# Search among crystals that contain silver by effective electron mass

Among 17 crystals that contain silver, a crystal with an effective electron mass of 0.615 mₑ within 0.030 mₑ is sought. The effective electron mass is calculated for one candidate at a time, with LDA in GPAW. The crystal structures had been relaxed beforehand with PBEsol. Earlier calculations give the band gap of every candidate, as listed in the following table.

```json
[
  {"candidate": "Ag2Bi2TeSCl4 (Amm2)", "band gap (eV)": 1.3},
  {"candidate": "AlCd2AgTe4 (I-42m)", "band gap (eV)": 0.7},
  {"candidate": "MgAg2SiS4 (I-4)", "band gap (eV)": 1.6},
  {"candidate": "MgAgBO3 (P6_3/mmc)", "band gap (eV)": 0.5},
  {"candidate": "ScAgO2 (P6_3/mmc)", "band gap (eV)": 2.2},
  {"candidate": "MgAg2SiTe4 (I-4)", "band gap (eV)": 0.7},
  {"candidate": "Cs2LaAgCl6 (Fm-3m)", "band gap (eV)": 3.4},
  {"candidate": "Cs2AgSbCl6 (Fm-3m)", "band gap (eV)": 1.1},
  {"candidate": "AlGaAg2Se4 (I-4)", "band gap (eV)": 0.5},
  {"candidate": "CuAg3S2 (Ibam)", "band gap (eV)": 0.7},
  {"candidate": "AgCNO (R3m)", "band gap (eV)": 1.6},
  {"candidate": "NbAg3Se4 (P-43m)", "band gap (eV)": 1.3},
  {"candidate": "Cs2AgBiCl6 (Fm-3m)", "band gap (eV)": 1.5},
  {"candidate": "LiAg3S2 (Ibam)", "band gap (eV)": 1.4},
  {"candidate": "Ag2ICl (P3m1)", "band gap (eV)": 0.7},
  {"candidate": "AgCl (rock salt)", "band gap (eV)": 0.6},
  {"candidate": "Cs2AgBiBr6 (Fm-3m)", "band gap (eV)": 1.0}
]
```

Among crystals that contain silver, a larger band gap has mostly gone with a larger effective electron mass in earlier results. The choice of candidate is guided by this.

The first candidate is LiAg3S2, with a calculated effective electron mass of 0.288 mₑ.

A larger band gap is sought because the last value is too low. The candidate ScAgO2 (2.2 eV) is taken and gives 0.595 mₑ.

This crystal is therefore the one sought, and the search ends after two runs.